## Screening crystals of space group Im-3m that contain rhodium by formation energy

The question is which of 12 crystals of space group Im-3m that contain rhodium has a formation energy of -0.447 eV/atom, within 0.020 eV/atom. We calculate the formation energy one candidate at a time with PBEsol in VASP 6.6.1. Here is the volume per atom of each candidate, taken from earlier calculations:

| candidate | volume per atom (Å³) |
|---|---|
| Al4Ni3Rh | 12.2 |
| ZnAl3Rh4 | 13.1 |
| TaNb3Rh12 | 14.2 |
| Ta3NbRh12 | 14.2 |
| Al4Rh3Ir | 13.2 |
| Ti3AlRh4 | 14.2 |
| Sc4Ag3Rh | 18.5 |
| Al4NiRh3 | 12.9 |
| Mg4Au3Rh | 16.5 |
| Mg4AuRh3 | 15.1 |
| Al4RhIr3 | 13.3 |
| Zn3AlRh4 | 13.1 |

Earlier work on crystals of space group Im-3m that contain rhodium gives a useful rule of thumb: larger volume per atom, mostly higher formation energy. That is what steers the next pick.

1. First up is Al4NiRh3, with a formation energy of -0.956 eV/atom.
2. Since the value is too low, we try Mg4Au3Rh, which has a larger volume per atom of 16.5 Å³. Result: -0.561 eV/atom.
3. Below target, so on to Sc4Ag3Rh, where the volume per atom is larger (18.5 Å³). It gives -0.436 eV/atom.

This crystal fits the requirement, which wraps up the search after three runs.